To find the biaxial strain in the (0001) plane giving SiGe (wurtzite) an elastic constant C33 of 196 GPa (tolerance 1 GPa), a series of PBEsol calculations was carried out in Quantum ESPRESSO. Calculations are available only at -2.4, -1.6, -0.8 and 0 %.

A first run at 0 % yields 191 GPa. With the first result too low at an end of the range, only one side of the settings was left to try. Setting -1.6 % came next and yielded 202 GPa. A linear estimate from the last two runs puts the target at roughly -0.73 %. The closest setting available is -0.8 %, and it gives 196 GPa. That is close enough to the target of 196 GPa, and the search stops after three runs.